This search varies the pressure for NaCNO (R3m). The target is a minimum direct gap of 4.69 eV, give or take 0.01 eV. The calculations use WC in Quantum ESPRESSO 7.5. We can run at 0, 2, 4 and 8 GPa. No other settings are possible.

First run: at 0 GPa, the value is 4.64 eV. The first run at an extreme setting gave a value that was too low. This leaves settings on one side only. We therefore try 4 GPa. The result is 4.72 eV.

By a linear estimate, the target lies at about 2.5 GPa. The next run is at 2 GPa, the nearest available setting. It yields 4.69 eV. This is within the tolerance of the target, 4.69 eV. The search ends here, after three runs.